The question is which of 11 crystals of three elements has a shear modulus of 18.9 GPa, within 4.0 GPa. Candidates were calculated one after another with SevenNet-0 using SevenNet. The candidates are listed below together with their mean nearest-neighbour distance, as determined in earlier calculations.

| candidate | mean nearest-neighbour distance (Å) |
|---|---|
| CoPtSi (half-Heusler) | 2.3957 |
| Co4Se3S5 (R3) | 2.2906 |
| Mg5SnO6 (Cm) | 2.0133 |
| Si5SnC6 (P3m1) | 1.9156 |
| TiAl2Ir (I-4m2) | 2.7567 |
| MnZnS2 (R3m) | 2.3711 |
| HfMo3N4 (P2/m) | 2.1888 |
| AlAuPd6 (P4/mmm) | 2.7528 |
| Hf2GaC (P6_3/mmc) | 2.4486 |
| Al3CoIr2 (C2/m) | 2.5336 |
| SrLa3Bi2 (Immm) | 3.3668 |

Earlier results for crystals of three elements show that those with a larger mean nearest-neighbour distance mostly have a lower shear modulus. This relation was used to guide the choice of candidates.

1. The search was begun with HfMo3N4, for which 127.1 GPa was obtained.
2. The target having been exceeded, SrLa3Bi2 was chosen for its larger mean nearest-neighbour distance of 3.3668 Å. Its calculation gave 8.6 GPa.
3. Too low a result led to the choice of a crystal with a smaller mean nearest-neighbour distance, namely TiAl2Ir (2.7567 Å), which yielded 14.7 GPa.
4. Drawing a straight line through the last two results gives a mean nearest-neighbour distance of about 2.3366 Å. Calculation of MnZnS2, the nearest remaining candidate at 2.3711 Å, yielded 20.6 GPa.

With this, the sought crystal was found after four runs in total.